Using VASP 6.6.1 with PBE, we calculate the density of 10 crystals that contain bromine, one at a time, until one reaches 4.51 g/cm³ within 0.30 g/cm³. The table below gives the known mean atomic mass of every candidate.

```
candidate           mean atomic mass (u)
Li2Br3 (P-3m1)                        51
Er5Br (P6/mmm)                       153
HgBr3 (P6_3/mmc)                     110
SrBr3 (Cu3Au type)                    82
HBr (Fmmm)                            40
Au2Br (I4/mmm)                       158
Pt3Br (I4/mmm)                       166
HfBr (rock salt)                     129
SrBr3 (P4/mmm)                        82
TiH3Br (R32)                          26
```

Since earlier results for crystals that contain bromine mostly pair a higher mean atomic mass with a higher density, we choose candidates accordingly.

1. The first result, for TiH3Br, is 4.11 g/cm³.
2. The value is too low, and Li2Br3, having a higher mean atomic mass of 51 u, is therefore examined. It gives 3.51 g/cm³.
3. For Li2Br3, the value went the wrong way despite its mean atomic mass, which shows that other factors matter too. The search goes on. Since the value falls short, we try SrBr3 (Cu3Au type), whose mean atomic mass is higher at 82 u. It gives 4.59 g/cm³.

This crystal fits the search, and no further candidates need to be checked.